Calculations with GFN1-xTB in tblite 0.8.0 are used to determine the pressure at which Si4Ge2SnC3 (R3m) has a lattice parameter c of 44.169 Å, within 0.020 Å. Runs can be carried out at 0, 1.5, 3 and 4.5 GPa, and at no other settings.

For the first run, at 3 GPa, the value obtained is 44.054 Å.

It is known that pressure usually shortens the lattice parameters. With the current value too low, the search therefore continues at 1.5 GPa, where the result is 44.169 Å.

This lies within the tolerance, and the search ends.